Among 17 crystals of three elements, we seek one with a longitudinal speed of sound of 4.4 km/s to within 0.2 km/s, calculating the longitudinal speed of sound with MACE-MPA-0 in MACE for one candidate at a time.

Previously computed values of the volume per atom are collected for all candidates in the following table.

```
candidate          volume per atom (Å³)
Be3CoO4 (Amm2)                      8.5
TaSbO5 (Cc)                        12.2
Al2CoPt (P4/mmm)                   13.2
Lu2Ti2O7 (Fd-3m)                   11.5
In3SbAs2 (P3m1)                    31.9
AgSnBi (R-3m)                      30.2
In2AsO5 (P-1)                      13.9
Cd5Te4Se (I-4m2)                   35.4
HfTa4C5 (Immm)                     11.4
Ba2SrSi6 (C2/m)                    24.8
Ga3In2N5 (R-3m)                    11.0
Ti3Fe3Sn2 (P-6m2)                  16.2
In5CuO8 (F-43m)                    13.9
ZnGaFe6 (P2/m)                     12.4
Al5CoPd3 (Imm2)                    14.3
Ta2CuW (P4/mmm)                    16.2
GaInO3 (R32)                       11.6
```

Earlier results for crystals of three elements indicate that those with a larger volume per atom mostly have a lower longitudinal speed of sound, and this trend guides the choice of candidates. For the first candidate, Lu2Ti2O7, the calculated longitudinal speed of sound is 6.7 km/s. The result is above the target, so AgSnBi, with a larger volume per atom of 30.2 Å³, is calculated next and gives 2.2 km/s. As this falls short of the target, a crystal with a smaller volume per atom is chosen next: Ti3Fe3Sn2, with 16.2 Å³, which gives 4.2 km/s. The target is reproduced within the tolerance, and this crystal is accordingly selected.